### Density of Al5InN6 (P3m1) as a function of pressure

At which pressure does the density of Al5InN6 (P3m1) come to 4.326 g/cm³, within 0.020 g/cm³? Runs with CHGNet 0.3.0+D3(BJ) in the chgnet package were made to find out. The set of settings was fixed in advance at 0, 5, 10, 15 and 20 GPa, so runs could be made at these values only.

The first run, at 0 GPa, gave 4.120 g/cm³.
Because pressure raises the density and the value so far was too low, the setting 10 GPa was tried next. It gave 4.330 g/cm³.
This was within the tolerance, and the search ended after two runs.